The aim is to find, among 15 crystals of space group P1, one with a band gap of 1.261 eV, within 0.100 eV. Candidates are calculated one at a time with PBE in Quantum ESPRESSO 7.5.

From earlier calculations, the volume per atom is known for every candidate:

| candidate | volume per atom (Å³) |
|---|---|
| TiSi2GeN4O2 | 13.56 |
| BaSrLi2B6S12 | 22.54 |
| Cd5Hg3Te6SeS | 34.37 |
| ZrZn4Si2GeN8 | 11.65 |
| LaYTa2O8 | 12.56 |
| Mg3ZnSi4N8 | 10.78 |
| Al7Sb3AsP3 | 24.79 |
| SiGeSn2O8 | 18.78 |
| MgZn3Si4N8 | 10.63 |
| ZrHfTi2O8 | 11.14 |
| Al7SbAs3P3 | 23.13 |
| HfSi2GeN4O2 | 13.98 |
| Na4MgZnSi2O8 | 13.07 |
| Al7Sb2As2P3 | 23.95 |
| KLi2AuO2 | 16.00 |

Guiding the choice here is a trend from earlier results for crystals of space group P1, in which a larger volume per atom mostly comes with a smaller band gap. The search begins with Na4MgZnSi2O8, which gives 3.454 eV. Al7Sb3AsP3 follows, as its volume per atom of 24.79 Å³ is larger and the last result was too high. The result is 1.226 eV. This meets the target: Al7Sb3AsP3 gives 1.226 eV, after two runs.